## Searching crystals of space group R32 for a wanted density

To find which of 11 crystals of space group R32 comes within 0.500 g/cm³ of a density of 12.066 g/cm³, I ran PET-MAD-S 1.6 in UPET 0.3.1 for one candidate at a time. Each candidate's mean atomic mass is known beforehand and listed here.

| candidate | mean atomic mass (u) |
|---|---|
| Zr3W3Sb2 | 134 |
| Au5Sn | 184 |
| Cu5Sn | 73 |
| HgGeO3 | 64 |
| In7Te10 | 122 |
| Ta2VN3 | 76 |
| Li5Bi | 41 |
| Zr3Mo3Bi2 | 122 |
| Hf3W3Sb2 | 166 |
| LiMg2 | 19 |
| VMo2N3 | 47 |

The choice of candidates rests on earlier results for crystals of space group R32: those with a higher mean atomic mass mostly have a higher density.

First candidate: Au5Sn, giving 16.403 g/cm³.

The result is above the target, so I took Zr3W3Sb2, with a lower mean atomic mass of 134 u. It gives 11.733 g/cm³.

That meets the target of 12.066 g/cm³, and the search stops after two runs.